# Search among films that contain vanadium for a crystal with a specified ionisation energy

Among 10 films that contain vanadium, the aim was to find one with an ionisation energy of 4.84 eV within 0.10 eV. The ionisation energy was calculated for one candidate at a time with HSE06 in VASP. These calculations were performed on structures previously relaxed with PBEsol. For each candidate, the band gap was already available from earlier calculations and is listed here.

```
candidate     crystal structure                     film  band gap (eV)
VGaC2(11-20)             P6_3mc                    8.3 Å            1.1
V2SeO4(010)                   –  12 Å, Se at the surface            1.6
VGaS4(110)                 Cmcm                   16.9 Å            1.5
LuVO4(110)             I4_1/amd                    7.4 Å            4.2
V2O5(010)                  Pmmn                    5.8 Å            2.9
V2SO4(010)                    –   12 Å, S at the surface            2.1
VBS4(100)                   I-4                    5.0 Å            1.6
TaVO5(010)               P2_1/m                    7.4 Å            3.1
BiVO4(110)             I4_1/amd                    5.2 Å            4.8
YVO4(110)              I4_1/amd                    5.0 Å            4.7
```

Earlier results for films that contain vanadium showed that those with a larger band gap mostly had a higher ionisation energy. This guided the choice of candidates.

The first candidate was YVO4(110), for which the ionisation energy came out as 8.63 eV. The value was above the target. A crystal with a smaller band gap, VGaC2(11-20) at 1.1 eV, was calculated next and yielded 4.88 eV. This crystal met the requirement, and the search ended after two runs.